**Formation energy across a set of crystals of space group P2**

Using SevenNet-l3i5 in SevenNet, the formation energy of 10 crystals of space group P2 is calculated one candidate at a time until one lies within 0.1000 eV/atom of -0.4874 eV/atom.

Values of the mean nearest-neighbour distance for all candidates were available from earlier calculations and are collected below.

```
candidate,mean nearest-neighbour distance (Å)
HfGe2SnO8,1.9418
TiSiO4,1.6828
HfSiGeO6,1.7026
SiGeSnPbO8,1.8982
SiGe2SnO8,1.8614
TiTaWSi6,2.5482
HfNbVSi6,2.5433
LuScTa2O8,1.9764
Ge3SnO8,1.9043
SiGeO4,1.6672
```

For crystals of space group P2, earlier results indicate that the formation energy is mostly higher where the mean nearest-neighbour distance is larger. The choice of candidates follows this. A first calculation for HfSiGeO6 gives -2.5563 eV/atom. Below the target, the search moves to a larger mean nearest-neighbour distance and takes HfNbVSi6 (2.5433 Å). This gives -0.4952 eV/atom. This result lies within the tolerance, so this crystal is the one looked for.